Objective: the share of Si replaced by Sn at which SiC (wurtzite) has a lattice parameter a of 3.22 Å, to within 0.02 Å. Method: PBEsol as implemented in the unnamed code. Calculations are available only at the following settings: 0, 33.3, 50, 83.3 and 100 %.

The first run, at 0 %, gives 3.08 Å. An extreme setting was tried first. Its result was too low, which leaves only the settings on one side of it. Of these, 50 % is run next and gives 3.31 Å. A linear fit to the two most recent results places the target near 30 %. At 33.3 %, the nearest setting available, the result is 3.23 Å. The target is met at 33.3 % with 3.23 Å, after three runs in total.